The biaxial strain in the (010) plane is sought at which ScTaB2 (Pmn2_1) has a mean nearest-neighbour distance of 2.1462 Å within 0.0010 Å. Each run is a PET-OMat-S calculation in UPET 0.3.1. The accessible settings are limited to -0.75, 0, +0.75 and +1.5 %.

Starting at 0 % gives 2.1401 Å. The current value is too low. It is known that stretching a crystal usually moves its atoms apart, so the search moves to +0.75 % and obtains 2.1467 Å. The target 2.1462 Å is met within the tolerance, which ends the search after two runs.